## Screening crystals that contain yttrium by effective hole mass

Candidates from a set of 14 crystals that contain yttrium are calculated one at a time with r2SCAN in VASP, until one shows an effective hole mass of 1.509 mₑ within 0.060 mₑ. Earlier calculations report the minimum direct gap of all candidates, and the table below summarises these values.

\begin{tabular}{lr}
\hline
candidate & minimum direct gap (eV) \\
\hline
Y2H2C (I-4m2) & 1.528 \\
YAl2BiO6 (P-3m1) & 2.868 \\
Na3YMgSe4 (P-43m) & 2.991 \\
YSc2AlN4 (P4/mmm) & 0.603 \\
YNbO4 (P-4m2) & 2.501 \\
Y2TaNbO8 (Immm) & 2.858 \\
YGaN2 (P-4m2) & 2.124 \\
YSc2Al2N5 (C2/m) & 1.608 \\
YScInN3 (Cm) & 1.732 \\
Y2In3BN6 (Cm) & 1.099 \\
LaYNb2O8 (P2) & 4.056 \\
Y3GeN3O2 (Fmm2) & 2.911 \\
La2YAl3O9 (Cmmm) & 4.039 \\
Y3Sc2BN6 (P2/m) & 0.709 \\
\hline
\end{tabular}

In earlier results for crystals that contain yttrium, the effective hole mass is mostly larger where the minimum direct gap is larger. This guides which candidate we examine next.

1. Starting with YNbO4, we find an effective hole mass of 1.404 mₑ.
2. This is too low, so we turn to a crystal with a larger minimum direct gap: YAl2BiO6, with 2.868 eV, gives 1.519 mₑ.

This crystal meets the requirement, and no further candidates need checking.